### Finding the biaxial strain in the (110) plane that gives FeCoMo4B4 (P4/m) a target volume per atom

Using VASP at the PBE level, we search for the biaxial strain in the (110) plane that brings the volume per atom of FeCoMo4B4 (P4/m) to 10.56 Å³ within 0.03 Å³. We considered exclusively the values -2, -1, 0, +1 and +2 %.

We start at 0 % and obtain 10.44 Å³. The value so far is too low. Since stretching a crystal usually gives it more volume, the next run uses +2 % and gives 10.71 Å³. The linear estimate from the last two runs is about +0.9 %. At +1 %, nearest to it, the result is 10.57 Å³. This lies within the tolerance of the target, so the search ends after three runs.